# Zn2Au (I4/mmm): the strain along [110] under uniaxial stress needed for a target mean nearest-neighbour distance

Target: a mean nearest-neighbour distance of 2.667 Å, within 0.001 Å, for Zn2Au (I4/mmm). Setting varied: strain along [110] under uniaxial stress. Method: vdW-DF-cx in SIESTA 5.4.2. No setting other than 0, +0.75, +1.5 and +2.25 % can be run.

The first run, at 0 %, gives 2.673 Å. Starting from an end of the range gave a value that was too high. All remaining settings lie on one side, and +1.5 % is next. The result is 2.664 Å. A straight line through the two latest results meets the target near +1.00 %, so the next run uses +0.75 % and gives 2.667 Å. This matches the target within the tolerance. The search ends here, after three runs.

All runs described above are listed below in the order they were made.

```
strain (%)	mean nearest-neighbour distance (Å)
0	2.673
1.5	2.664
0.75	2.667
```